Search among crystals of space group Pna2_1 that contain oxygen for a given band gap

Of 9 crystals of space group Pna2_1 that contain oxygen, the one whose band gap equals 2.119 eV to within 0.200 eV is to be identified. Calculations are done singly, with PBEsol using Quantum ESPRESSO.

Earlier calculations provide the volume per atom for every candidate, as given in the following table.

\begin{tabular}{lr}
\hline
candidate & volume per atom (Å³) \\
\hline
SiO2 & 15.039 \\
NaGaO2 & 13.252 \\
AlCuO2 & 10.915 \\
CsAlSiO4 & 16.271 \\
NbAsO4 & 13.120 \\
GaCuO2 & 11.634 \\
CdTiO3 & 10.965 \\
LiGaO2 & 10.756 \\
SbO2 & 13.037 \\
\hline
\end{tabular}

Among crystals of space group Pna2_1 that contain oxygen, a larger volume per atom has in earlier results mostly gone with a larger band gap, and the selection is made accordingly.

1. First, CsAlSiO4 was calculated, giving 4.681 eV.
2. Too high. Following the rule of thumb, NaGaO2 was chosen next for its smaller volume per atom of 13.252 Å³, and it gave 2.902 eV.
3. A linear estimate from the last two results placed the target at a volume per atom of about 11.923 Å³. The nearest candidate left was GaCuO2 (11.634 Å³), which gave 0.151 eV.
4. The straight line through the two latest results met the target at a volume per atom of about 12.791 Å³, and SbO2, at 13.037 Å³, was the nearest candidate left. It gave 1.996 eV.

The result matches the target of 2.119 eV, so this is the crystal that was looked for. The search took four runs.